Goal: among 16 strontium vacancies, find one whose defect formation energy is 2.14 eV within 0.30 eV. Calculations use PBEsol in Quantum ESPRESSO 7.5, one crystal at a time. Earlier calculations give the outward shift of the neighbours of each candidate. They are listed below.

\begin{tabular}{lrrr}
\hline
candidate & crystal structure & defect & mean outward shift of neighbours (Å) \\
\hline
BaSr4 & R-3m & Sr vacancy (next to 12 Sr), cell of 34 atoms & -0.018 \\
BaSr2O3 & P-3m1 & Sr vacancy, cell of 23 atoms & 0.242 \\
SrSiO3 & cubic perovskite & Sr vacancy, cell of 39 atoms & 0.020 \\
Sr4CdHgGe2 & R-3m & Sr vacancy (next to 3 Cd, 4 Ge and 1 Hg), cell of 31 atoms & -0.756 \\
Sr2HfSnO6 & I4/m & Sr vacancy, cell of 29 atoms & 0.138 \\
BaSr2Ti3O9 & P-3m1 & Sr vacancy, cell of 29 atoms & 0.036 \\
SrPd2 & cubic Laves & Sr vacancy, cell of 23 atoms & -0.063 \\
SrTiO3 & cubic perovskite & Sr vacancy, cell of 39 atoms & 0.081 \\
Sr2SnS4 & Ama2 & Sr vacancy (7-fold site), cell of 27 atoms & 0.021 \\
Sr2PbO4 & Pbam & Sr vacancy, cell of 27 atoms & 0.189 \\
Sr2TaAlO6 & Fm-3m & Sr vacancy, cell of 39 atoms & 0.071 \\
SrO & rock salt & Sr vacancy, cell of 31 atoms & 0.195 \\
Ba3Sr & Fm-3m & Sr vacancy, cell of 31 atoms & -0.147 \\
Ba3Sr5Ti8O24 & P4/mmm & Sr vacancy (site 4 of 4), cell of 39 atoms & 0.079 \\
SrSi2 & R-3m & Sr vacancy, cell of 35 atoms & 0.008 \\
Sr2TiNbO6 & Fm-3m & Sr vacancy, cell of 29 atoms & 0.057 \\
\hline
\end{tabular}

Earlier results for strontium vacancies show that a larger outward shift of the neighbours mostly goes with a higher defect formation energy. This guides the choice.

The first candidate is the Sr vacancy in BaSr2Ti3O9. Its defect formation energy comes out as 8.96 eV.

The value is above the target. We move to a smaller outward shift of the neighbours and try the Sr vacancy in Sr4CdHgGe2 (-0.756 Å), which gives 1.04 eV.

That falls short. A larger outward shift of the neighbours should help, so we take the Sr vacancy in Ba3Sr with -0.147 Å. It yields 1.10 eV.

The value is below the target. We move to a larger outward shift of the neighbours and try the Sr vacancy in SrPd2 (-0.063 Å), which gives 2.03 eV.

That is the crystal we were after. The search ends.